Among 15 crystals that contain calcium, a crystal with a band gap of 3.59 eV, within 0.20 eV, was sought. The band gap was calculated for one candidate at a time with PBEsol in ABINIT 10.8.3. For each candidate, the formation energy is available from earlier calculations and is given in the following table.

```
candidate          structure  formation energy (eV/atom)
Ca2TaGaO6               I4/m                       -2.85
SrCaH4                P4/mmm                       -0.55
Ca2SO                   Pmma                       -2.34
CaIn2Te4                 I-4                       -0.57
SrCaNbGaO6               I-4                       -2.78
Ca2LiReO6              Fm-3m                       -2.35
BaCaHfSnO6             F-43m                       -2.80
CaMgO2                  R-3m                       -2.83
Ca2TiSnO6             P4/mmm                       -2.65
CaZnO2              I4_1/amd                       -2.19
CaPb3             Cu3Au type                       -0.36
CaMg2CdS4                 Cm                       -1.33
CaMo2PbO8                I-4                       -2.21
Ca2YTaF12               C222                       -3.71
CaLiH3      cubic perovskite                       -0.54
```

The choice of candidates relied on earlier results for crystals that contain calcium, in which the band gap is mostly smaller where the formation energy is higher.

The first candidate is Ca2LiReO6, with a band gap of 1.68 eV.

To raise the result, a candidate with a lower formation energy was selected: Ca2YTaF12, with -3.71 eV/atom. It gives 4.55 eV.

The result is too high. The next candidate, Ca2TaGaO6, has a higher formation energy (-2.85 eV/atom) and gives 4.42 eV.

Since the value exceeds the target, Ca2TiSnO6 was taken next because of its higher formation energy of -2.65 eV/atom. The result is 1.83 eV.

This is below the target, so a crystal with a lower formation energy was chosen next: CaMgO2, whose formation energy is -2.83 eV/atom. It gives 4.33 eV.

Too high. Moving to a higher formation energy, the next candidate is SrCaNbGaO6 (-2.78 eV/atom), which yields 3.66 eV.

This crystal meets the criterion, and the search stops here.